This search seeks the pressure for which the density of CdGeO3 (R-3c) equals 7.645 g/cm³ within 0.030 g/cm³. All runs are PET-OMAD-S calculations in UPET. Only the settings 0, 5, 10 and 20 GPa are available for calculation.

At 20 GPa, the first run yields 8.116 g/cm³.

The last result was too high. The relevant physical fact is that pressure raises the density. Accordingly, 5 GPa was chosen next. This run gave 7.649 g/cm³. The target is met within the tolerance. The search ends with this run.